We look for the biaxial strain in the (0001) plane that brings the mean nearest-neighbour distance of Al3AsP2 (P3m1) to 2.375 Å within 0.001 Å, using PW91 in Quantum ESPRESSO. Runs are possible at -2.4, -1.6, -0.8 and 0 %, and at no other setting.

We begin with 0 %. The result is 2.397 Å. The current result is too high. We use the fact that stretching a crystal usually moves its atoms apart and choose -1.6 % as the next setting. This run gives 2.385 Å. A straight line through the last two runs reaches the target at about -2.93 %. The nearest available setting, -2.4 %, gives 2.375 Å. That is close enough to the target 2.375 Å, and the search ends. It takes three runs in total.